Target minimum direct gap: 8.285 eV, within 0.300 eV. Candidates: 9 crystals that contain lithium. Calculated one by one, TASK, VASP. Note on geometry. Relaxed earlier with r2SCAN, a different method. Candidates and their mean atomic mass, known in advance:

```
candidate,mean atomic mass (u)
LiTaO2 (P6_3/mmc),55
LiAlTe2 (P3m1),72
LiAlS2 (I-42d),25
LiAlO2 (R-3m),16
Li2O (antifluorite),10
LiAlO2 (P4_12_12),16
LiGaTe2 (P3m1),83
LiInTe2 (P3m1),94
Li2TaNbO6 (R3),38
```

Earlier results on crystals that contain lithium: as the mean atomic mass rises, the minimum direct gap mostly falls. A higher mean atomic mass usually means a smaller minimum direct gap. This guides which candidate to try. LiAlO2 (P4_12_12) first. Result: 7.393 eV. Too low a result points to a lower mean atomic mass, and Li2O, at 10 u, is calculated next, yielding 8.406 eV. That matches the target of 8.285 eV. This is the crystal we looked for.